At which biaxial strain in the (0001) plane does the volume per atom of Ga2Ge2Te5 (R3m) come to 25.610 Å³, to within 0.030 Å³? We answer this question with LDA calculations in SIESTA. The search is restricted to the settings at which runs can be performed, namely -0.75, 0, +0.75 and +1.5 %.

A first calculation at 0 % gives a value of 25.813 Å³.
Because stretching a crystal usually gives it more volume, a result that is too high tells us on which side of the current setting to look. The next run uses -0.75 % and yields 25.617 Å³.
This lies within the tolerance of the target, and the search ends here after two runs.